**Tuning the in-plane stress of Ga4CdSb4Se (R3m) through the biaxial strain in the (0001) plane**

The aim of this part of the work was to locate the biaxial strain in the (0001) plane for which the in-plane stress of Ga4CdSb4Se (R3m) equals 1.6 GPa within a tolerance of 0.2 GPa. The calculations were carried out with PBEsol in VASP. Since runs are possible only at -1.6, -0.8, +0.8 and +1.6 %, the answer is restricted to these values.

The first calculation, at +0.8 %, gives 0.9 GPa. It is known that more stretching needs more tensile stress. As the current result was too low, this pointed to +1.6 % as the next setting, and the run there gave 1.7 GPa.

The result is thus within the tolerance, and the search concluded after two runs in total. An interpolation between the calculated points places the exact value of 1.6 GPa at approximately +1.500 %.